## Locating a target band gap among crystals of three elements

One at a time, candidates from 14 crystals of three elements are calculated with LDA in CP2K until one shows a band gap of 1.535 eV, within 0.100 eV. The crystal structures had been relaxed beforehand with r2SCAN.

The candidates and their known mean atomic masses are as follows.

```
candidate,structure,mean atomic mass (u)
ZrSiC2,P3m1,36
Mg4Cd3O7,Imm2,39
In3AsP2,Pmm2,80
Al5InP6,C222,36
GaAlN2,R3m,31
Ga5As2P3,C2,59
Ga6Bi5Sb,Pmm2,132
ScGaO3,Cm,33
RbFeCl3,P6_3/mmc,50
Al3Ga2P5,R3m,38
LaSeF,P6_3/mmc,79
CaNiGe,P4/nmm,57
Zn5TeS4,I-4m2,58
ZrMoN2,P3m1,54
```

Earlier results for crystals of three elements show that those with a higher mean atomic mass mostly have a smaller band gap. This relation guides the choice among the candidates.

The search starts with Ga5As2P3, which gives 1.012 eV. This is too low, so a crystal with a lower mean atomic mass comes next: RbFeCl3, with a mean atomic mass of 50 u. It gives 0.000 eV. The result for RbFeCl3 moved away from the target, against the rule of thumb, so the mean atomic mass is not all that counts. The search goes on. Since the value is too low, ScGaO3 is chosen next for its lower mean atomic mass of 33 u. It yields 2.737 eV. A straight line through the last two results puts the target at a mean atomic mass of about 40 u. Among the crystals left, Mg4Cd3O7 comes nearest, with 39 u, and it gives 1.051 eV. To raise the value, a crystal with a lower mean atomic mass is needed. Al5InP6, with 36 u, gives 1.539 eV. The value matches 1.535 eV within the tolerance, so this is the crystal sought.